The aim was to find, among 11 films with (11-20) faces, one whose ionisation energy is 5.41 eV to within 0.04 eV. I used PBE in VASP and calculated one candidate at a time. I start from the band gaps obtained in earlier calculations, which the table below gives for each candidate.

| candidate | crystal structure | film | band gap (eV) |
|---|---|---|---|
| LaGaO3(11-20) | R-3c | 5.6 Å | 2.9 |
| AlInSbAs(11-20) | R3m | 6.6 Å | 0.4 |
| MgCdS2(11-20) | R-3m | 7.6 Å | 0.9 |
| Mg3ZnO4(11-20) | R-3m | 4.5 Å | 0.6 |
| Al2SbAs(11-20) | P3m1 | 4.2 Å | 1.7 |
| GaCuS2(11-20) | P3m1 | 7.6 Å | 0.8 |
| Al2GaSbAs2(11-20) | P3m1 | 4.2 Å | 1.7 |
| Al2Ga3P5(11-20) | R3m | 7.8 Å | 1.3 |
| Sn2SeS(11-20) | R-3m | 4.2 Å | 1.3 |
| ZnCdTeSe(11-20) | P3m1 | 4.3 Å | 2.4 |
| Ga2O3(11-20) | R-3 | 7.6 Å | 2.0 |

I relied on a trend seen in earlier results for films with (11-20) faces: where the band gap is larger, the ionisation energy is mostly higher as well. I started with Mg3ZnO4(11-20), which gives 4.32 eV. Since the result is too low, the next candidate has a larger band gap. I chose Al2SbAs(11-20) (1.7 eV), which gives 5.43 eV. So this is the crystal that the search was meant to find, reached after two runs.